# Search over biaxial strain in the (100) plane for a set density of Na4Au2SbAs (Amm2)

The question is which biaxial strain in the (100) plane brings the density of Na4Au2SbAs (Amm2) to 5.64 g/cm³, within 0.01 g/cm³. Calculations with PBE in VASP 6.6.1 answer it. The set of possible settings is limited to -1.5, -0.75, 0, +0.75 and +1.5 %.

At +1.5 %, the first result is 5.59 g/cm³. So far the result is too low. Since stretching a crystal usually lowers its density, the next setting is 0 %. It gave 5.69 g/cm³.

Fitting a straight line to the last two points puts the target at about +0.75 %. The run at +0.75 %, the nearest option, gives 5.64 g/cm³. This is close enough to 5.64 g/cm³. The search is complete.

All runs appear below in the order in which they were made.

```
strain (%),density (g/cm³)
1.5,5.59
0,5.69
0.75,5.64
```